# Screening crystals with the spinel structure for a given net spin moment per atom

The aim is to find, among 10 crystals with the spinel structure, a crystal whose net spin moment per atom is 0.993 μB within 0.030 μB. Each candidate is calculated in turn with PBE in VASP 6.6.1. The following values of volume per atom for the candidates come from earlier calculations.

```
candidate  volume per atom (Å³)
ZnCr2Se4                  21.23
LiMn2S4                   17.03
Al2CoO4                    9.72
ZnFe2Se4                  19.16
MgCu2O4                   10.67
Ni2CuO4                    9.87
LiMn2Se4                  21.12
ZnCr2S4                   18.04
MnCr2O4                   10.82
LiMn2Te4                  26.80
```

Within crystals with the spinel structure, volume per atom and net spin moment per atom mostly rise together in earlier results, with a larger volume per atom giving a larger net spin moment per atom. This guides which candidate comes next.

The first calculation, for MnCr2O4, gives 0.143 μB. Since the value is too low, ZnCr2Se4 follows, with its larger volume per atom of 21.23 Å³. The result is 0.857 μB. The result is too low. Next is LiMn2Te4, whose volume per atom is larger at 26.80 Å³, and it gives 1.000 μB. Its result matches the target of 0.993 μB within the tolerance, and the search stops after three runs.